## Adjusting the share of Ge replaced by Se to obtain a chosen gap between filled and empty levels for GeO2 (rutile)

The question addressed by these G0W0@r2SCAN calculations in VASP is at which share of Ge replaced by Se the gap between filled and empty levels of GeO2 (rutile) equals 3.23 eV, within a tolerance of 0.07 eV. All crystals were first relaxed with HSE06, and the calculations were then performed on the relaxed structures. Only the settings 0, 6.25, 12.5 and 25 % were available for the runs.

At 25 %, the first calculation gives a value of 2.78 eV. The opening run sat at one end of the available settings, and the value it produced was too low. The remaining candidates all lie on one side, so 6.25 % comes next. Its result is 3.37 eV. From the last two runs, a linear estimate puts the target at about 10.7 %. The closest setting available is 12.5 %, and there the result is 3.18 eV. This meets the target of 3.23 eV within the tolerance, so the search stops after three runs.